We calculate the change in volume per atom of 14 boron-doped crystals one by one with MACE-MPA-0 in MACE until one reaches -3.693 % within 0.100 %.

Earlier calculations give the distance to the site's neighbours of each candidate, as the following table lists.

| candidate | crystal structure | defect | mean distance to neighbours (Å) |
|---|---|---|---|
| Ti2Si3C5 | Cm | B-doped, cell of 30 atoms | 2.036 |
| SiGeO4 | I4_1md | B-doped, cell of 36 atoms | 1.964 |
| Si3Ge7 | R3m | B-doped, cell of 30 atoms | 2.158 |
| Mg2SiGeN4 | P2_1 | B-doped, cell of 32 atoms | 1.636 |
| Si3Ge4Sn | Cm | B-doped, cell of 32 atoms | 2.197 |
| Hf3CN2 | P-3m1 | B-doped, cell of 24 atoms | 2.305 |
| Ti6AlSiC4 | P-6m2 | B-doped, cell of 48 atoms | 2.191 |
| TiSi4C5 | Cm | B-doped, cell of 30 atoms | 1.756 |
| ZrTi4N5 | R-3m | B-doped, cell of 40 atoms | 2.169 |
| Zr2CS | P6_3/mmc | B-doped, cell of 32 atoms | 2.366 |
| SiGeS4 | I-4 | B-doped, cell of 30 atoms | 1.941 |
| SiO2 | P3_121 | B-doped, cell of 27 atoms | 1.474 |
| HfTa2C3 | I4/mmm | B-doped, cell of 30 atoms | 2.296 |
| Zn4Si3GeN8 | P-4 | B-doped, cell of 32 atoms | 1.691 |

For boron-doped crystals, earlier results link a larger distance to the site's neighbours to a mostly larger change in volume per atom, and the search relies on this link. The search starts at B-doped Zr2CS, whose change in volume per atom is 0.669 %. We continue with B-doped Zn4Si3GeN8, whose distance to the site's neighbours is smaller at 1.691 Å, because the last result is too high. This yields -3.680 %. This crystal is the one the search looks for, so it ends here.